Calculations with PBE+D3(BJ) in VASP search 10 sheets that contain sulfur for a minimum direct gap of 2.542 eV, within 0.060 eV, one candidate at a time. Earlier calculations give the mean nearest-neighbour distance of each candidate, as the table below lists.

```
candidate,form,mean nearest-neighbour distance (Å)
WS2,"turned 180°, S over a hollow",2.409
WMo3S8,single layer,2.403
Hf3TiSe7S,single layer,2.552
Zr2TiSe3S3,2 layers,2.511
ZnPS3,single layer,2.139
WMo2Se3S3,single layer,2.445
SnS,single layer,2.723
WSeS,"turned 180°, Se over S",2.454
MoTeS,3 layers,2.502
Sb4SeS5,2 layers,2.699
```

For sheets that contain sulfur, earlier results link a larger mean nearest-neighbour distance to a smaller minimum direct gap in most cases, and the search relies on this link.

1. A calculation for Zr2TiSe3S3, the first candidate, yields 0.644 eV.
2. That is too low, so the next candidate has a smaller mean nearest-neighbour distance: ZnPS3, at 2.139 Å. It gives 2.567 eV.

This crystal fits the target of 2.542 eV, and the search concludes after two runs in total.